# Searching sheets that contain rhenium for a crystal of given energy above the bulk

The task is to find which of 14 sheets that contain rhenium reaches an energy above the bulk of 0.64 J/m² ±0.01 J/m². Candidates are run one by one with PBE+D3(BJ) in GPAW.

Each candidate's mean nearest-neighbour distance, from earlier calculations:

```
candidate           form  mean nearest-neighbour distance (Å)
TaReS4          2 layers                                2.402
Re3S4Cl     single layer                                2.376
ReWS4           2 layers                                2.391
ReW2S6          2 layers                                2.402
ReWMo2S8        2 layers                                2.391
VReTeS3     single layer                                2.406
ReMo3Te3S5  single layer                                2.468
MnReS4      single layer                                2.286
ReMoS4      single layer                                2.389
Li2ReCl6    single layer                                2.406
ReTeS           2 layers                                2.502
ReMoSe4     single layer                                2.515
NbReWS6         2 layers                                2.402
ReSeS           4 layers                                2.437
```

Earlier results for sheets that contain rhenium show that a larger mean nearest-neighbour distance mostly goes with a higher energy above the bulk, which guides the choice here.

1. First candidate ReTeS, result 0.71 J/m².
2. Too high. A smaller mean nearest-neighbour distance should help, so ReMo3Te3S5 (2.468 Å) comes next and yields 0.63 J/m².

So this one matches 0.64 J/m², and the search ends here.